### Finding the biaxial strain in its plane that gives Ga5InTe5Se (single layer) its wanted film height

For Ga5InTe5Se (single layer), we search for the biaxial strain in its plane that brings the film height to 5.413 Å, within 0.006 Å. Each run uses PBE in VASP. Only the settings 0, +0.75, +1.5 and +2.25 % are available for a run, and the search stays within them.

At 0 %, the first calculation yields 5.452 Å. The search starts at the end of the available range, but the value there is too high. As a result, every remaining candidate lies on one side, and +1.5 % comes next. It yields 5.376 Å. From a straight line through the last two points, the target lies at about +0.77 %. The nearest setting, +0.75 %, gives 5.415 Å. The search ends here, since the result matches 5.413 Å within the tolerance.